Goal: find which of 11 films that contain lead has an ionisation energy of 4.86 eV, within 0.10 eV. We calculate the ionisation energy one candidate at a time with r2SCAN in VASP. The structures come from an earlier relaxation with PBE, a different method from the one used here. The band gaps of the candidates come from earlier calculations and are listed below.

```
candidate          crystal structure                     film  band gap (eV)
SnPbO2(11-20)                    R3m                    7.6 Å          1.635
PbSbAsO6(11-20)                 P312                    5.2 Å          3.216
PbSb2O6(11-20)                 P-31m                    5.4 Å          2.976
PbTe(110)                  rock salt                    9.3 Å          1.207
Mg2Pb(111)              antifluorite                   12.0 Å          0.234
Pb2O3(010)                    P2_1/c                   11.5 Å          1.095
K2Si2Pb2O7(10-10)                P-3                   14.9 Å          3.491
SnPb2SeS2(010)                    Cm                    8.5 Å          1.318
PbF2(001)                       Pnma                   15.7 Å          4.854
Sn2Pb3SeS4(11-20)                R3m                    8.5 Å          1.317
Mg4SnPb(110)                       –  10 Å, Sn at the surface          0.326
```

Within films that contain lead, earlier results show that a larger band gap mostly means a higher ionisation energy. The search relies on this rule for these crystals only.

Mg4SnPb(110) goes first, with an ionisation energy of 3.72 eV.

Below target, so a larger band gap is next: SnPb2SeS2(010) (1.318 eV) gives 4.63 eV.

Linear estimate: a band gap of about 1.569 eV. Nearest remaining candidate: SnPbO2(11-20) (1.635 eV). Result: 4.84 eV.

That matches 4.86 eV, and the search ends with this crystal after three runs.